We search 8 crystals of space group P-1 that contain chlorine for a band gap of 1.9 eV, within 0.1 eV, calculating one candidate at a time with HSE06@PBE in GPAW 26.7.0. The geometries were taken from an earlier relaxation with PBE+D3(BJ). Each candidate's mean atomic mass is known beforehand and is given here.

```
candidate   mean atomic mass (u)
ZrHfCl8                     55.3
ZrBr2Cl2                    64.4
Mg2BrCl3                    39.1
AlInAg2Cl8                  53.4
LiAgAu2Cl8                  66.0
Re3S4Cl                     90.3
Re3Se4Cl                   113.7
SbI3Cl8                     65.5
```

Among crystals of space group P-1 that contain chlorine, a higher mean atomic mass has mostly gone with a smaller band gap in earlier results, and the search uses this as a guide.

The search begins with ZrBr2Cl2. Its band gap is 4.3 eV. This lies above the target. With its higher mean atomic mass of 90.3 u, Re3S4Cl is calculated next and gives 1.9 eV. This crystal satisfies the tolerance and is the one looked for, and the search concludes after two runs.